Calculations with PET-MAD-S 1.6 in UPET are carried out at several values of the biaxial strain in the (110) plane until the density of ZnSe (zinc blende) lies within 0.010 g/cm³ of 5.202 g/cm³. The available runs are limited to the settings 0, +1, +2 and +3 %.

Starting at 0 %, one obtains 5.273 g/cm³.

The last value was too high, and stretching a crystal usually lowers its density. Accordingly, +1 % is tried next and yields 5.202 g/cm³. This falls within the tolerance of the target, so the search ends.